Finding the biaxial strain in the (001) plane that gives Nb2Hg2O7 (Fd-3m) the wanted minimum direct gap

The question here is at which biaxial strain in the (001) plane the minimum direct gap of Nb2Hg2O7 (Fd-3m) reaches 0.95 eV, within 0.01 eV. We answer it with PBEsol calculations in the unnamed plane-wave code. Only a fixed set of settings is available for runs, namely -0.5, 0, +0.5 and +1 %.

Starting at 0 %, we get 0.99 eV. The value is too high, but one run does not show the direction. We try +1 % next and get 0.91 eV. A straight line through the last two runs reaches the target at about +0.50 %. The nearest available setting is +0.5 %, which gives 0.95 eV. That lands within the tolerance, so we are done after three runs.